For Ba3Ti2SnO9 (Cmmm), we search for the strain along [100] under uniaxial stress that gives a transverse strain of 0.656 % within 0.060 %. The calculations use rigid-ion Morse in LAMMPS. Only the settings -2.4, -1.2, +1.2 and +2.4 % are open to calculation.

Our first run uses +1.2 % and returns -0.293 %.

So far the result is too low, and a crystal that is stretched in one direction usually shrinks across it. The search therefore continues with -1.2 % and obtains 0.307 %.

A linear estimate from the last two runs places the target near -2.6 %. We run at -2.4 %, the closest setting available, and obtain 0.632 %.

This lies within the tolerance of the target, so the search ends.